Finding the biaxial strain in the (0001) plane at which TiTaC2 (R-3m) reaches a target Fermi velocity

At which biaxial strain in the (0001) plane does the Fermi velocity of TiTaC2 (R-3m) reach 7.048 ×10⁵ m/s, within 0.030 ×10⁵ m/s? We answer this with PBE calculations in SIESTA 5.4.2. The structures used here come from an earlier relaxation with PBEsol. The available settings are -3, -1.5, 0, +1.5 and +3 %. Runs at any other setting are not possible.

At 0 %, the first run gives 6.847 ×10⁵ m/s.

We are below the target. To find the direction, we also run at -3 %. This gives 7.066 ×10⁵ m/s.

This meets the target. The search is over after two runs.